**Looking through crystals of space group P4/mmm for a given volume per atom**

Using MACE-MPA-0 in MACE, we calculate the volume per atom of 10 crystals of space group P4/mmm one by one until a value of 10.86 Å³, within 0.50 Å³, is found.

The table below gives the mean atomic mass of each candidate, which is known beforehand.

| candidate | mean atomic mass (u) |
|---|---|
| Na2LiTlTe3 | 91 |
| In3Cu | 102 |
| Zr3HfSe8 | 90 |
| CdSnSe2 | 97 |
| ZrTiN2 | 42 |
| CaTa3Pb2O9 | 76 |
| Mn3Zn2Al | 54 |
| CdCuPb2O4 | 82 |
| Sr2ZrSnO6 | 48 |
| Pb2BiPO6 | 75 |

We know from earlier results that, within crystals of space group P4/mmm, a higher mean atomic mass usually comes with a larger volume per atom, and we let this guide the choice.

We begin with CaTa3Pb2O9, whose volume per atom comes out at 13.42 Å³.

Too high. Following the rule of thumb, we move to a lower mean atomic mass and calculate Pb2BiPO6 (75 u), which gives 14.51 Å³.

Contrary to the rule of thumb, Pb2BiPO6 takes us further from the target. The mean atomic mass evidently does not decide the matter alone, and we continue. We are above the target, so a crystal with a lower mean atomic mass comes next. For Mn3Zn2Al, with 54 u, the value is 13.46 Å³.

The result lies above the target, and we therefore turn to a crystal with a lower mean atomic mass: Sr2ZrSnO6, whose mean atomic mass is 48 u. It gives 14.32 Å³.

For Sr2ZrSnO6 the value has moved the wrong way, although the mean atomic mass suggested otherwise. This is a reminder that the mean atomic mass is only a rough guide, and the search continues. To bring the value down, the next candidate is ZrTiN2, with a lower mean atomic mass, namely 42 u. Its result is 11.13 Å³.

Since the result falls within the tolerance, the search ends with this crystal.